### Search over pressure for a target band gap of LiZnP (half-Heusler)

At which pressure does the band gap of LiZnP (half-Heusler) reach 1.35 eV, within 0.01 eV? This is determined by calculations with r2SCAN in GPAW. Runs are possible only at the following settings: 0, 4, 8 and 12 GPa.

At 0 GPa, 1.59 eV is obtained. Since the first run, at the outermost setting, came out too high, the search is confined to the settings on one side of it. The next run, at 8 GPa, gave 1.42 eV. A straight line through the last two runs reaches the target at about 11.3 GPa. The nearest available setting, 12 GPa, gives 1.35 eV. The result lies within the tolerance of the target, so the search was ended after three runs.